**Which of the crystals that contain arsenic has the band gap I was after**

Here the goal is a band gap of 1.875 eV, to within 0.060 eV, among 10 crystals that contain arsenic. I did the calculations one by one with HSE06 in VASP. All geometries had been relaxed with r2SCAN before I ran these calculations.

I started from the mean atomic mass, which is known for all candidates:

```json
[
  {"candidate": "Mg2GeSnAs3P", "structure": "P1", "mean atomic mass (u)": 62},
  {"candidate": "In6SbAs2P3", "structure": "Cm", "mean atomic mass (u)": 88},
  {"candidate": "ZnGeAs2", "structure": "I-42d", "mean atomic mass (u)": 72},
  {"candidate": "Ag6AsPS6", "structure": "R3", "mean atomic mass (u)": 68},
  {"candidate": "Al5GaSb3As3", "structure": "P3m1", "mean atomic mass (u)": 66},
  {"candidate": "AlGaInAs3", "structure": "P6_3mc", "mean atomic mass (u)": 73},
  {"candidate": "Li7NbAs4", "structure": "C2/c", "mean atomic mass (u)": 37},
  {"candidate": "Au2As2P", "structure": "C2/m", "mean atomic mass (u)": 115},
  {"candidate": "AlIn2SbAs2", "structure": "I-4m2", "mean atomic mass (u)": 88},
  {"candidate": "CaMg2AsN", "structure": "P4/mmm", "mean atomic mass (u)": 36}
]
```

Among crystals that contain arsenic, a higher mean atomic mass has mostly gone with a smaller band gap in earlier results. I relied on that when picking candidates. The first candidate is AlIn2SbAs2, and its band gap comes out as 0.784 eV. The value is too low, so Mg2GeSnAs3P is tried next for its lower mean atomic mass of 62 u. It gives 1.620 eV. To bring the value up, Li7NbAs4 is chosen for its lower mean atomic mass (37 u). Result: 2.009 eV. So the search ends without a result this time. Given what I've computed and the rule I followed, a mean atomic mass between 37 u and 62 u is what I'd need, but there's no untried candidate left in that range. The value that came closest was that of Li7NbAs4, 2.009 eV, and that was after three runs.